For Na2TaNbO6 (R3), the biaxial strain in the (0001) plane is to be found at which the volume per atom equals 13.41 Å³ to within 0.04 Å³. The question is answered by calculations with PBE, using Quantum ESPRESSO. No settings other than -2, -1, 0, +1 and +2 % were considered in the calculations.

The search is started at +2 %, where 13.64 Å³ is obtained. The next run used 0 %, which gave 13.25 Å³. This setting was chosen on the side indicated by physics, since stretching a crystal usually gives it more volume and the preceding value was too high. A straight line through the last two runs reaches the target at about +0.8 %. The nearest available setting is +1 %, which gives 13.44 Å³. The target 13.41 Å³ is thereby reached within the tolerance, and no further runs were made.